The task is to find, among 10 crystals of space group P3m1 that contain nitrogen, a crystal with a density of states near the Fermi level of 0.37 states/eV per atom within 0.01 states/eV per atom. We calculate one candidate after another with r2SCAN, using Quantum ESPRESSO. We first relax all structures with PBEsol and then carry out the calculations on them. For every candidate, the mean atomic mass is already known. The table shows these values.

\begin{tabular}{lr}
\hline
candidate & mean atomic mass (u) \\
\hline
TaNbCrN3 & 61.31 \\
TiVCN & 31.21 \\
TiNbCN & 41.70 \\
HfTiMoN3 & 60.72 \\
ZrHfNbN3 & 67.44 \\
ZrVCN & 42.05 \\
TiMoN & 52.61 \\
TiTaCN & 63.71 \\
HfMoN & 96.15 \\
WMoN2 & 76.95 \\
\hline
\end{tabular}

For crystals of space group P3m1 that contain nitrogen, earlier results link a higher mean atomic mass to a lower density of states near the Fermi level in most cases, and this guides the choice. We begin the search with TiNbCN. Its density of states near the Fermi level comes out as 0.64 states/eV per atom. This is above the target, so we pick a crystal with a higher mean atomic mass next: WMoN2, with a mean atomic mass of 76.95 u. It gives 0.32 states/eV per atom. The last two results suggest, by a straight line, a mean atomic mass of about 71.44 u for the target. Among the candidates left, ZrHfNbN3 (67.44 u) is nearest, and its result is 0.33 states/eV per atom. Because the result is too low, we move to a lower mean atomic mass and choose TaNbCrN3 (61.31 u). Its result is 0.37 states/eV per atom. That is close enough to 0.37 states/eV per atom, and the search ends with this crystal.